We look among 14 crystals of four elements for one whose effective electron mass is 0.26 mₑ, to within 0.04 mₑ. Each candidate is calculated separately with PBE in VASP 6.6.1. Earlier calculations give the band gap for each candidate, as follows.

| candidate | structure | band gap (eV) |
|---|---|---|
| NaLiAs2F12 | R-3m | 4.8 |
| SiGe4SnN8 | C2/m | 1.2 |
| PbBPF10 | P-62m | 5.9 |
| LuAl2GaO6 | Cm | 3.2 |
| Li2VSbO6 | P4/m | 0.5 |
| MgCdW2O8 | P2 | 3.1 |
| Sc2GeSnO7 | Cm | 3.4 |
| Mg4ZnCdO6 | Cm | 0.3 |
| Mg8Te3SeS4 | P3m1 | 1.7 |
| La6LuYO12 | R-3 | 3.9 |
| MgTi2Hg3Se8 | C2 | 0.6 |
| SrCaHf2O6 | Cmmm | 3.7 |
| SrAgAsS3 | Cc | 2.0 |
| HfGe2SnO8 | C222 | 1.8 |

Earlier results on crystals of four elements link the two properties. Where the band gap is larger, the effective electron mass is mostly larger as well, and this guides which candidate to try.

First candidate: MgCdW2O8. Its effective electron mass comes out at 2.41 mₑ. The result is above the target, so we move to a smaller band gap. Mg4ZnCdO6 has 0.3 eV and gives 0.25 mₑ. That fits, so the search stops with this crystal after two runs.